The task is to find, among 11 crystals that contain arsenic, one with a density of 6.273 g/cm³ (within 0.060 g/cm³). Candidates are calculated one by one using r2SCAN in VASP.

The candidates and their known mean atomic mass are as follows.

| candidate | structure | mean atomic mass (u) |
|---|---|---|
| Cd6Sb3As | R-3m | 111 |
| AlGaIn2Sb2As2 | Cm | 90 |
| Be3InAs2P | P-6m2 | 46 |
| Al8Sb3As2P3 | Pm | 51 |
| GaAl3As4 | Amm2 | 56 |
| Ga3CuAs2Te2 | P-4m2 | 85 |
| MgGeSbAs | P1 | 73 |
| In4Sb2AsP | Pm | 101 |
| Al2Tl2SbAsP2 | Pm | 90 |
| Ga2AsP | Pmn2_1 | 61 |
| AlIn5SbAs5 | Pm | 91 |

We can use a trend seen before in crystals that contain arsenic: a higher mean atomic mass mostly comes with a higher density. It points to the next candidate. We start with GaAl3As4 and get 4.092 g/cm³. That is below the target. A crystal with a higher mean atomic mass should help, so Cd6Sb3As (111 u) is next, giving 6.258 g/cm³. This is the one. No further candidates are needed.